In this example we wanted to know at which biaxial strain in the (0001) plane the density of VMo3S8 (P-6m2) reached 4.94 g/cm³, within 0.02 g/cm³. We answered this with PBE+D3(BJ) calculations in VASP 6.6.1. We restricted ourselves to -4.5, -3, -1.5 and 0 %, because no calculations could be carried out at any other setting.

The first run, at 0 %, gave 4.83 g/cm³.

At this point the value was too low. We knew that stretching a crystal usually lowers its density, so we chose -3 % as the next setting, on the side that this pointed to. It gave 5.07 g/cm³.

The last two runs defined a straight line, which met the target at about -1.4 %. We chose -1.5 % as the nearest setting, and it gave 4.95 g/cm³.

Since this was close enough to the target of 4.94 g/cm³, no further runs were needed.